### Selecting a crystal with a target elastic constant C12 from crystals of space group P-3m1 that contain carbon

We searched 11 crystals of space group P-3m1 that contain carbon for a crystal whose elastic constant C12 equals 114.90 GPa to within 4.00 GPa, calculating one candidate at a time with MACE-MPA-0 in MACE.

Previously calculated values of the mean nearest-neighbour distance for the candidates are summarised below.

| candidate | mean nearest-neighbour distance (Å) |
|---|---|
| TiTa2SiC2 | 2.2716 |
| Ta2NbC3 | 2.2327 |
| Nb2CrCN2 | 2.1404 |
| Ti2MoCN2 | 2.1246 |
| Hf5NbC2N4 | 2.2605 |
| Zr3CN2 | 2.3065 |
| Zr4Nb2CN5 | 2.2643 |
| Zr2Hf2CN3 | 2.3017 |
| Hf4Al2CO | 2.4207 |
| CrMo3C2N2 | 2.1185 |
| Hf8Al2C3N3 | 2.3483 |

The choice was guided by earlier results for crystals of space group P-3m1 that contain carbon, in which a larger mean nearest-neighbour distance mostly went with a lower elastic constant C12. Starting with Hf5NbC2N4, we obtained 177.81 GPa. The result was too high, so a crystal with a larger mean nearest-neighbour distance was chosen next: Hf4Al2CO, with a mean nearest-neighbour distance of 2.4207 Å. It gave 84.01 GPa. According to a linear estimate, the target corresponded to a mean nearest-neighbour distance of about 2.3679 Å. The next candidate was Hf8Al2C3N3 (2.3483 Å), which gave 107.51 GPa. A straight line through the last two results placed the target at a mean nearest-neighbour distance of about 2.3255 Å. Of the remaining candidates, Zr3CN2 came closest (2.3065 Å) and gave 150.44 GPa. The search ended without a match. From the results obtained and the rule that guided the search, the mean nearest-neighbour distance of the wanted crystal was expected to lie between 2.3065 Å and 2.3483 Å, but none of the untried candidates fell in that range. The closest result was that of Hf8Al2C3N3, at 107.51 GPa.